Finding the pressure that gives ReMo3S8 (P-6m2) a set lattice parameter c

For ReMo3S8 (P-6m2), the pressure that gives a lattice parameter c of 23.60 Å, within 0.02 Å, is sought with PBE+D3(BJ) calculations in GPAW. Only the settings 0, 0.5, 1 and 1.5 GPa are available for runs.

At 0 GPa, the result is 23.98 Å. Because pressure usually shortens the lattice parameters, a value that is too high points to 1 GPa. That setting gives 23.70 Å. A straight line through the last two runs reaches the target at about 1.36 GPa. The nearest available setting, 1.5 GPa, gives 23.59 Å. The result lies within tolerance, and the search is complete after three runs.

The runs above, in sequence:

| pressure (GPa) | c (Å) |
|---|---|
| 0 | 23.98 |
| 1 | 23.70 |
| 1.5 | 23.59 |